Screening crystals that contain nickel for a given volume per atom

Among 14 crystals that contain nickel, which one has a volume per atom of 12.375 Å³, within 0.500 Å³? PBE calculations in VASP are run for one candidate at a time.

Known mean atomic mass for each candidate:

```json
[
  {"candidate": "NiCu2O4", "structure": "I4_1/a", "mean atomic mass (u)": 35.7},
  {"candidate": "Ti4CoNi3Si4", "structure": "Pm", "mean atomic mass (u)": 44.9},
  {"candidate": "ZnNi3Pt2", "structure": "C2/m", "mean atomic mass (u)": 105.3},
  {"candidate": "Dy4NiAs", "structure": "P4/mcc", "mean atomic mass (u)": 130.6},
  {"candidate": "Tb3Ni2Ge2Sn", "structure": "Cmcm", "mean atomic mass (u)": 107.3},
  {"candidate": "CoNiB2", "structure": "P2_1/m", "mean atomic mass (u)": 34.8},
  {"candidate": "Ni2CuS4", "structure": "spinel", "mean atomic mass (u)": 44.2},
  {"candidate": "DyGa2Ni3", "structure": "P-62m", "mean atomic mass (u)": 79.7},
  {"candidate": "Li3Ni3CuO8", "structure": "R-3m", "mean atomic mass (u)": 25.9},
  {"candidate": "V3NiSi4", "structure": "R3", "mean atomic mass (u)": 40.5},
  {"candidate": "NiCuAg4Sb2", "structure": "Pmm2", "mean atomic mass (u)": 99.7},
  {"candidate": "Ni3N", "structure": "P6_322", "mean atomic mass (u)": 47.5},
  {"candidate": "CoNiSi2", "structure": "Pmn2_1", "mean atomic mass (u)": 43.4},
  {"candidate": "Ni4PtSi3", "structure": "R3", "mean atomic mass (u)": 64.3}
]
```

For crystals that contain nickel, mean atomic mass and volume per atom mostly rise together: a higher mean atomic mass, a larger volume per atom. This guides which candidate comes next.

The first candidate is Ni2CuS4. Its volume per atom is 15.783 Å³. Above the target. A lower mean atomic mass is needed, so Li3Ni3CuO8 comes next, with 25.9 u. Its result is 9.211 Å³. A straight line through the last two points meets the target near a mean atomic mass of 34.7 u. Among those left, CoNiB2 is nearest with 34.8 u. Its result is 7.932 Å³. The result for CoNiB2 moved away from the target, against the rule of thumb. So the mean atomic mass is not all that counts. The search goes on. Since the value is below the target, the search moves to a higher mean atomic mass. CoNiSi2, at 43.4 u, yields 11.960 Å³. That matches 12.375 Å³. Search done after four runs.